The biaxial strain in the (001) plane at which the density of Ti2TaMoSi4 (Pmm2) attains 6.687 g/cm³, to within 0.009 g/cm³, is to be determined. For this purpose, calculations are carried out with PBE using GPAW. The settings open to calculation are restricted to -1.5, -0.75, 0, +0.75 and +1.5 %.

A value of 6.640 g/cm³ results from the first run, at 0 %. The value obtained so far is too low. Since stretching a crystal usually lowers its density, the next run is made at -0.75 %, which gives 6.683 g/cm³. This value lies within the tolerance of the target, so the search is concluded after two runs.